We go through 8 crystals that contain magnesium one at a time, computing the minimum direct gap with AK13 in VASP, until one lands within 0.050 eV of 1.954 eV. Before these calculations, another method, r2SCAN, relaxes the crystal structures.

For guidance we list the known mean atomic mass of each candidate:

| candidate | structure | mean atomic mass (u) |
|---|---|---|
| MgSnAsP | I2_12_12_1 | 62.23 |
| MgPbAsP | I2_12_12_1 | 84.35 |
| Mg3BN3 | P4/mmm | 17.96 |
| MgCd2O3 | P-3m1 | 49.52 |
| MgZn2O3 | P-3m1 | 33.84 |
| Ca2MgO3 | P-3m1 | 25.41 |
| MgSiAsP | I2_12_12_1 | 39.57 |
| MgGeAsP | I2_12_12_1 | 50.71 |

Within crystals that contain magnesium, earlier results show that a higher mean atomic mass mostly means a smaller minimum direct gap. The search relies on this rule for these crystals only. The calculation for MgPbAsP, our first pick, gives 0.909 eV. Since the value is too low, we try MgGeAsP, which has a lower mean atomic mass (50.71 u). Result: 2.263 eV. We fit a straight line to the last two results and find a mean atomic mass of about 58.39 u. Among the rest, MgSnAsP (62.23 u) is nearest. It gives 1.987 eV. This crystal fits 1.954 eV, so the search closes after three runs.